**The biaxial strain in the (100) plane that gives InTlSeS (P4/mmm) a chosen mean nearest-neighbour distance**

The task is to find the biaxial strain in the (100) plane that brings the mean nearest-neighbour distance of InTlSeS (P4/mmm) to 2.926 Å, within 0.001 Å. Each run uses PET-MAD-S 1.6 in UPET. Only the settings 0, +1.2, +2.4 and +3.6 % are available for this search.

The first run, at 0 %, gives 2.910 Å. The value so far is too low. Since stretching a crystal usually moves its atoms apart, the search moves to +1.2 %, which gives 2.924 Å.

The step went the right way and stopped short, so the run at +2.4 %, further along, follows and gives 2.926 Å. This meets the target of 2.926 Å within the tolerance, so no further run follows.